Task: among 14 films with (11-20) faces, find one with an ionisation energy of 4.8 eV ± 0.1 eV. Each candidate is calculated separately with PBE0@PBE in GPAW 26.7.0. Geometries come from an earlier relaxation with PBEsol.

The candidates and their band gaps, as obtained in earlier calculations:

| candidate | crystal structure | film | band gap (eV) |
|---|---|---|---|
| GaIn2P3(11-20) | P3m1 | 4.1 Å | 3.186 |
| AlInAs2(11-20) | R3m | 8.3 Å | 2.430 |
| Al3GaO6(11-20) | R-3 | 4.8 Å | 5.430 |
| Mg3P2(11-20) | P-3m1 | 12.4 Å | 2.268 |
| Rb4PdPtC4(11-20) | P-3m1 | 8.0 Å | 2.363 |
| CaPbTe2(11-20) | R-3m | 9.0 Å | 2.651 |
| Si(11-20) | P6_3/mmc | 7.7 Å, H-capped | 2.989 |
| AlBN2(11-20) | – | 9 Å, Al at the surface | 4.646 |
| GaInS3(11-20) | R3c | 9.5 Å | 2.638 |
| Ge3TeSeS(11-20) | P3m1 | 9.9 Å | 1.554 |
| Mg2Zn2SeS3(11-20) | P3m1 | 9.8 Å | 4.301 |
| GeTe(11-20) | R3m | 4.2 Å | 1.445 |
| MgGeN2(11-20) | P3m1 | 9.6 Å | 2.780 |
| NaSbTe2(11-20) | R-3m | 6.5 Å | 1.096 |

Among films with (11-20) faces, a larger band gap has mostly gone with a higher ionisation energy in earlier results, and the search uses this. AlBN2(11-20) comes first and gives 6.4 eV. Above the target. Next is Si(11-20), whose band gap is smaller at 2.989 eV, with a result of 5.6 eV. A straight line through the last two results gives a target band gap of about 1.332 eV. GeTe(11-20), at 1.445 eV, is the closest one left and yields 5.0 eV. The value exceeds the target, so the next candidate has a smaller band gap. NaSbTe2(11-20), at 1.096 eV, gives 4.8 eV. This is the crystal that was looked for. Total: four runs.